**A survey of films with (010) faces that contain nitrogen for a chosen work function**

Which of 10 films with (010) faces that contain nitrogen has a work function of 3.780 eV, within 0.060 eV? To find out, the work function is calculated for one candidate at a time with r2SCAN in VASP 6.6.1. Earlier calculations give the mean nearest-neighbour distance of each candidate, and these values are listed in the table below.

```
candidate       crystal structure   film  mean nearest-neighbour distance (Å)
TiMo3N2(010)                 Imm2  6.3 Å                                 2.06
Nb3CN2(010)                  Amm2  4.6 Å                                 2.01
ZrHf4N5(010)                 Immm  6.8 Å                                 2.19
ZrNb2CN2(010)                Immm  4.5 Å                                 2.16
YAl2GaN4(010)                C2/m  4.6 Å                                 2.00
ZrTiN2(010)                  C2/m  6.2 Å                                 2.05
Ta3CN2(010)                  Amm2  4.5 Å                                 2.00
ZrHf3N4(010)                 C2/m  4.8 Å                                 2.18
Ta5NbC3N3(010)               Amm2  9.1 Å                                 2.05
Ti2Mo2CN(010)                Imm2  6.3 Å                                 2.03
```

Since earlier results for films with (010) faces that contain nitrogen show that a larger mean nearest-neighbour distance mostly goes with a smaller work function, the mean nearest-neighbour distance of each candidate serves as a guide in choosing which one to try.

1. We start with ZrHf3N4(010), for which the calculation gives 3.547 eV.
2. Since the value lies below the target, we turn to a crystal with a smaller mean nearest-neighbour distance, namely ZrNb2CN2(010) with 2.16 Å, and obtain 2.802 eV.
3. The result for ZrNb2CN2(010) moved away from the target, against the rule of thumb, so the mean nearest-neighbour distance is clearly not all that counts. The search continues nonetheless. Since the value lies below the target, we turn to a crystal with a smaller mean nearest-neighbour distance, namely TiMo3N2(010) with 2.06 Å, and obtain 3.803 eV.

Because this result meets the target of 3.780 eV within the tolerance, this crystal is the one the search was after.